### Computational search for a given effective hole mass in crystals of space group I-4

Among 12 crystals of space group I-4, one with an effective hole mass of 0.470 mₑ, within 0.030 mₑ, is sought. The effective hole mass is calculated for one candidate at a time at the r2SCAN level with the unnamed plane-wave code. Below, the candidates are given with the band gap known from earlier calculations.

| candidate | band gap (eV) |
|---|---|
| AlGaCuAgTe4 | 0.45 |
| LiAl2AgTe4 | 2.37 |
| Na2BeSnS4 | 2.90 |
| AlInAg2Te4 | 1.07 |
| AlAg2BS4 | 2.56 |
| Li2CdSiTe4 | 2.05 |
| MgBeSi2As4 | 1.48 |
| Al4GaSb5 | 1.40 |
| NaGaSnS4 | 2.89 |
| CaAlGaSe4 | 3.05 |
| Ba2SiGeN4 | 2.79 |
| Mg2SiSnN4 | 2.64 |

The choice of candidates is guided by earlier results for crystals of space group I-4, in which those with a larger band gap mostly show a larger effective hole mass.

For Al4GaSb5, chosen as the starting candidate, the effective hole mass is found to be 0.177 mₑ. The result lies below the target, and the next candidate is therefore Li2CdSiTe4, whose band gap is larger at 2.05 eV. A value of 0.452 mₑ is obtained. This result is within the tolerance, so this crystal was identified as the one sought.